# Biaxial strain in the (001) plane as a control on the volume per atom of ZrMoN2 (C2/m)

Using PET-MAD-S 1.6 in UPET 0.3.1, we searched for the biaxial strain in the (001) plane giving a volume per atom of 11.48 Å³ for ZrMoN2 (C2/m), to within 0.02 Å³. Runs were possible only at -1.6, -0.8, 0, +0.8 and +1.6 %.

The search began at -0.8 %, with a result of 11.24 Å³. 0 % came next and gave 11.35 Å³. It was chosen because the value had been too low and stretching a crystal usually gives it more volume.

From a straight line through the last two points, the target lay at about +0.95 %. The run at +0.8 %, the nearest setting, gave 11.47 Å³. It was within the tolerance, so the search stopped there.